### Which of the crystals that contain zinc has the wanted band gap

Problem: find a crystal among 12 crystals that contain zinc with a band gap of 2.721 eV, within 0.100 eV. Method: calculate the band gap with LDA in FLEUR, candidate by candidate. The crystal structures were relaxed beforehand with r2SCAN. We already know the mean atomic mass of each candidate. The values are these:

```
candidate           mean atomic mass (u)
ZnO2 (Pa-3)                         32.5
MgZn3Cl8 (Immm)                     42.0
Mg5ZnO6 (Cmmm)                      23.6
ZnSiO3 (R3c)                        28.3
Zn3TeSeS (Imm2)                     72.5
ZnPtTeSe (P4/mmm)                  116.8
ZnBeTe2 (Pmc2_1)                    82.4
ZnNiCu2 (P4/mmm)                    62.8
ZnTe (zinc blende)                  96.5
ZnAlGaO4 (Imma)                     32.3
ZnInCuSe3 (Cm)                      80.1
BaZn3Ga (I4mm)                      80.6
```

In crystals that contain zinc, as earlier results show, the band gap is mostly smaller where the mean atomic mass is higher. This points to which candidate to take. For the first candidate, ZnInCuSe3, the calculation gives 0.000 eV. Too low. A lower mean atomic mass should help, so the next candidate is Mg5ZnO6, with a mean atomic mass of 23.6 u. It gives 2.836 eV. From a straight line through the two latest results, we expect the target near a mean atomic mass of 25.9 u. The nearest remaining candidate is ZnSiO3, with 28.3 u, which gives 3.743 eV. The result for ZnSiO3 moved away from the target, against the rule of thumb, so the mean atomic mass is not all that counts. The search continues. To bring the value down, we pick a crystal whose mean atomic mass is higher: MgZn3Cl8, at 42.0 u. The result is 2.696 eV. Since this result lies within the tolerance, this crystal is the one sought.